**Finding the biaxial strain in the (010) plane that gives AlAgO2 (Pna2_1) a chosen mean nearest-neighbour distance**

Here we look for the biaxial strain in the (010) plane at which the mean nearest-neighbour distance of AlAgO2 (Pna2_1) equals 1.9033 Å, within 0.0005 Å, based on PBEsol calculations in GPAW. Runs are available only at the following settings: -2.4, -1.2, 0, +1.2 and +2.4 %.

At 0 %, the starting point, the result is 1.9042 Å. The value so far is too high. Since stretching a crystal usually moves its atoms apart, the next setting to try is -2.4 %, and it gives 1.9002 Å. The target lies between the results at -2.4 % and 0 %, so the next run is at -1.2 %, between the two. It gives 1.9017 Å. Between -1.2 % and 0 % there is no available setting, and neither of them comes within the tolerance of the target. The target, 1.9033 Å, still lies between their two results. The closer of the pair is 0 %, at 1.9042 Å, and a straight-line estimate places the target at about -0.4 %.